The pressure is varied until the calculated lattice parameter c of Al3InN4 (P3m1) comes within 0.010 Å of 10.330 Å. All runs use PBE+D3(BJ) in CP2K. The setting can take only the values 0, 5, 10 and 15 GPa, and no others are available for calculation.

At 0 GPa, the first run yields 10.500 Å.

At this stage the result was too high. It is known that pressure usually shortens the lattice parameters. Accordingly, the search moved to 10 GPa, where the calculated value was 10.335 Å. This meets the target: at 10 GPa the value is 10.335 Å, after two runs.